### A target Debye temperature among crystals that contain selenium

The aim is a crystal with a Debye temperature of 339.41 K, within 8.00 K, chosen from 12 crystals that contain selenium. Candidates are calculated one by one with PBEsol in VASP. For each candidate the volume per atom is already available from earlier calculations. I list them here.

| candidate | structure | volume per atom (Å³) |
|---|---|---|
| Mg2GaCuSe4 | I-42m | 23.76 |
| ZnBeTeSe | R3m | 22.41 |
| MgSnSeC | R3m | 21.60 |
| ZnSe | P6_3mc | 22.41 |
| Sc3PbSe4 | Pm-3m | 22.02 |
| Sc2AgAsSe2 | I-4m2 | 26.89 |
| SiSe2 | P4_12_12 | 25.19 |
| Zn3CdSe8 | R-3 | 21.16 |
| Mg5Se4S | Immm | 19.64 |
| K4Li4SeS3 | I4mm | 21.73 |
| Zn3Te2Se | P3m1 | 26.09 |
| Mg6SeS5 | P-62m | 17.92 |

I rely on a pattern seen earlier for crystals that contain selenium: those with a larger volume per atom mostly show a lower Debye temperature. For Mg5Se4S, the first candidate, I find 416.64 K. The result is too high. The next candidate should have a larger volume per atom, so I take K4Li4SeS3, with 21.73 Å³, and obtain 334.49 K. This is near enough to 339.41 K, and I take this crystal as the one sought.